Strain along [11-20] under uniaxial stress required for a given volume per atom of TiZnO3 (R-3)

This search looks for the strain along [11-20] under uniaxial stress that gives TiZnO3 (R-3) a volume per atom of 10.706 Å³, allowing 0.005 Å³. All runs are done in GPAW with PBE. Runs are possible only at the following settings: 0, +0.8, +1.6 and +2.4 %.

At 0 %, the first calculation yields 10.645 Å³. With the result too low, the search turns to the side indicated by physics: stretching a crystal usually gives it more volume. Accordingly, +1.6 % is run next and returns 10.704 Å³. With this result inside the tolerance of the target, the search is complete.